For InCuO2 (R-3m), the question is what thickness of a film with (11-20) faces gives a minimum direct gap of 0.309 eV, within 0.006 eV. Runs at different settings were calculated in GPAW with PBE. It should be kept in mind that runs are possible only at 5, 6.7, 8.4 and 10.1 Å.

A first run is made at 10.1 Å, and it gives 0.213 eV.

Since the first result was too low and it came from the setting at the very end of the range, the search had to move in the only direction left. This led to 6.7 Å, which gave 0.307 eV.

This result is close enough to the target of 0.309 eV, and the search stops after two runs.